My question here is simple: what pressure brings the density of LiCu4As2P (P4/mmm) to 5.116 g/cm³, give or take 0.060 g/cm³? To find out, I ran PBEsol calculations in GPAW 26.7.0. The settings available to me were limited to 0, 4, 8, 12 and 16 GPa.

My first run, at 0 GPa, gives 4.811 g/cm³. So far the value was too low. It is well established that pressure raises the density, so the next setting to try was 8 GPa, and it gave 5.637 g/cm³.

The linear estimate from the last two runs is about 3.0 GPa. The nearest setting I can use is 4 GPa, which gives 5.138 g/cm³. That result lies within the tolerance, so three runs were all it took.

I have gathered all of these runs in the table that follows, listed in the order I ran them.

\begin{tabular}{lr}
\hline
pressure (GPa) & density (g/cm³) \\
\hline
0 & 4.811 \\
8 & 5.637 \\
4 & 5.138 \\
\hline
\end{tabular}